### Determination of the biaxial strain in the (0001) plane at which AlCu2Ag2 (R3m) attains a prescribed strain normal to the plane

For AlCu2Ag2 (R3m), the biaxial strain in the (0001) plane is sought at which the strain normal to the plane amounts to -1.49 %, with a tolerance of 0.10 %. Calculations with PET-OMAD-S in UPET 0.3.1 serve to find it. The settings open to calculation are restricted to -1.6, -0.8, +0.8 and +1.6 %.

The first run, at -1.6 %, gives 1.25 %. The value obtained so far is too high. Since a crystal that is stretched in a plane usually gets thinner across it, the next run is made at -0.8 %, which gives 0.60 %. A linear estimate from the last two runs places the target at about +1.77 %. The run is therefore made at +1.6 %, the nearest available setting, and yields -1.42 %. The tolerance is thereby met, and no further runs are needed.

The runs described above are listed in the table below in the order in which they were carried out.

| strain (%) | normal strain (%) |
|---|---|
| -1.6 | 1.25 |
| -0.8 | 0.60 |
| 1.6 | -1.42 |